### Tuning the transverse strain of AuPt (WC type) by strain along [0001] under uniaxial stress

The transverse strain of AuPt (WC type) should come to 0.38 %, within 0.04 %. The strain along [0001] under uniaxial stress that achieves this is sought with EAM in LAMMPS. Runs are possible only at -1, -0.5, +0.5 and +1 %.

Starting at +1 % yields -0.34 %.

So far the result is too low, and a crystal that is stretched in one direction usually shrinks across it. That points to -0.5 %, which gives 0.18 %.

By a linear estimate, the target lies near -1.08 %. The next run uses the nearest setting, -1 %, and returns 0.37 %.

This lies within the tolerance. Done in three runs.

Listed here in chronological order are all the runs just described.

| strain (%) | transverse strain (%) |
|---|---|
| 1 | -0.34 |
| -0.5 | 0.18 |
| -1 | 0.37 |